The biaxial strain in the (001) plane needed for a given band gap of MgZnO2 (P4/mmm)

At which biaxial strain in the (001) plane does the band gap of MgZnO2 (P4/mmm) reach 1.502 eV, within 0.010 eV? Calculations with WC in Quantum ESPRESSO 7.5 answer the question. Calculations are available only at -0.75, 0, +0.75 and +1.5 %.

The first run, at +1.5 %, gives 1.342 eV. At the first setting, which lies at the edge of the range, the value was too low. The search continues on the only side left, with 0 %, and the result is 1.506 eV. Since the value is now within the tolerance, no further runs are needed. The search took two runs in all.